Searching crystals of space group R3m that contain copper for a target elastic constant C44

We want to find, among 15 crystals of space group R3m that contain copper, one with an elastic constant C44 of 56 GPa, give or take 1 GPa. Candidates are calculated one after another with EAM in LAMMPS. From previous calculations, the mean nearest-neighbour distance of each candidate is as follows.

| candidate | mean nearest-neighbour distance (Å) |
|---|---|
| CoCu2Ag2 | 2.64 |
| Co2NiCu2 | 2.51 |
| Co3NiCu | 2.50 |
| Al2Cu4Pt | 2.60 |
| FeNi2Cu | 2.50 |
| Al3CuAg | 2.76 |
| Cu2AgPt | 2.60 |
| NiCu2Pt | 2.54 |
| CoCuPt2 | 2.57 |
| CoNi3Cu4 | 2.51 |
| CoCu2Pt2 | 2.57 |
| NiCu2Ag | 2.57 |
| Ti3Cu7Mo3 | 2.56 |
| Al3Cu3Ag | 2.66 |
| Al2CuAg2 | 2.76 |

In earlier work on crystals of space group R3m that contain copper, the elastic constant C44 has generally been lower where the mean nearest-neighbour distance is larger, so we pick candidates with that in mind.

The search begins with Al3CuAg, giving 31 GPa. Too low, then, so we look for a smaller mean nearest-neighbour distance and pick CoCuPt2 (2.57 Å). The result is 54 GPa. The last two results, taken on a straight line, reach the target at a mean nearest-neighbour distance of approximately 2.55 Å. The candidate closest to this value is NiCu2Pt (2.54 Å), for which the result is 43 GPa. For NiCu2Pt, the result moves away from the target, which the rule of thumb did not lead us to expect. Other factors besides the mean nearest-neighbour distance must play a part, so the search goes on. Since the value is too low, a crystal with a smaller mean nearest-neighbour distance comes next. That is Co3NiCu, at 2.50 Å, and it yields 56 GPa. That matches the target of 56 GPa, and the search stops after four runs.